Using PBE+U in VASP, we calculate the volume per atom of 12 crystals that contain bismuth, one at a time, until we find one at 14.57 Å³ within 0.80 Å³.

For every candidate, the mean atomic mass is known in advance and listed below.

| candidate | structure | mean atomic mass (u) |
|---|---|---|
| Cr3Bi2SbO9 | C2/m | 56 |
| Mn5Ni2BiO12 | Cm | 40 |
| Eu5Ge2Bi2 | Cmce | 147 |
| Mn2Bi3O7 | Cmc2_1 | 71 |
| Ni3Bi2SbO9 | C2/m | 57 |
| VWBiO6 | C2/m | 60 |
| Li2Mn3BiO8 | R-3m | 37 |
| Cr7BiO12 | C2/m | 38 |
| Sr2NiBi2O6 | Cmce | 68 |
| Mn2FeBi3O9 | C2/m | 62 |
| NdGdBiSb3 | C2/m | 146 |
| Ga2Fe2Bi2O9 | Pbam | 54 |

Earlier results for crystals that contain bismuth show that those with a higher mean atomic mass mostly have a larger volume per atom as well. We use this to guide the choice among the candidates.

We begin with Li2Mn3BiO8, which gives 12.03 Å³. We are too low, which points to a crystal with a higher mean atomic mass. With 54 u, Ga2Fe2Bi2O9 fits, and it gives 13.95 Å³. This is the crystal that meets the target, found after two runs.